We search for the strain along [001] under uniaxial stress that brings the volume per atom of Ge5Sn2Se7 (C2/m) to 22.74 Å³ ± 0.02 Å³. All runs use PBEsol in GPAW. Calculations can be done at -3, -2, -1 and 0 % only.

First run: 0 %, giving 22.89 Å³. So far the value is too high. We know that stretching a crystal usually gives it more volume. The search therefore moves to -1 % and obtains 22.80 Å³. A straight line through the last two runs reaches the target at about -1.7 %. The nearest available setting is -2 %. It gives 22.71 Å³. -2 % and -1 % are neighbours, and the target of 22.74 Å³ falls between their results. Neither is within the tolerance. No setting meets the target. The nearest result is 22.71 Å³, from -2 %. Linear interpolation puts the target at about -1.7 %.